### The maximum zone-centre phonon frequency without LO shift of Ti2SiGe (P-6m2) as a function of biaxial strain in the (0001) plane

The question is which biaxial strain in the (0001) plane gives Ti2SiGe (P-6m2) a maximum zone-centre phonon frequency without LO shift of 400.63 cm⁻¹, within 1.00 cm⁻¹. Runs at several settings with optB88-vdW in SIESTA answer it. For reference, the available settings are -2.4, -1.6, -0.8 and 0 %, and no others.

The first run, at 0 %, gives 378.45 cm⁻¹. Since the first run already used the outermost setting and fell short, only one side of the range is left to try. With -0.8 %, the value comes out at 387.09 cm⁻¹.

The last two points define a straight line that meets the target at about -2.05 %. At -2.4 %, the closest available setting, the value is 400.06 cm⁻¹. The value is now close enough to 400.63 cm⁻¹, and the search ends after three runs.